This search concerns NiCu (R-3m). We want the pressure at which its volume per atom is 10.54 Å³, within 0.02 Å³. All runs use PBEsol in Quantum ESPRESSO. Pick the setting from this list: 0, 2, 4 and 6 GPa. Other values cannot be run.

At 0 GPa, the first run gives 10.74 Å³.

With 2 GPa we get 10.63 Å³. We chose this setting because the last value was too high and pressure lowers the volume per atom.

From the last two runs, a straight line points to about 3.6 GPa. We use 4 GPa, the nearest available setting. The result is 10.54 Å³.

This is close enough to 10.54 Å³. We stop after three runs.

The table below lists all runs in the order in which they were made.

```
pressure (GPa)  volume per atom (Å³)
0                              10.74
2                              10.63
4                              10.54
```